The aim was to find the biaxial strain in the (0001) plane at which the density of SiGe2Sn (P3m1) reached 4.550 g/cm³, within 0.010 g/cm³. Each run was a GFN1-xTB calculation in tblite. Runs were possible only at 0, +1, +2 and +3 %.

A first run was made at 0 %, giving 4.745 g/cm³.

The value so far was too high. Since stretching a crystal usually lowers its density, the next run used +1 %, which gave 4.680 g/cm³.

A linear estimate from the last two runs put the target at about +3.0 %, so the next run was at +3 %, the closest setting available. It gave 4.548 g/cm³.

That value was close enough to 4.550 g/cm³, and the search stopped there, having taken three runs.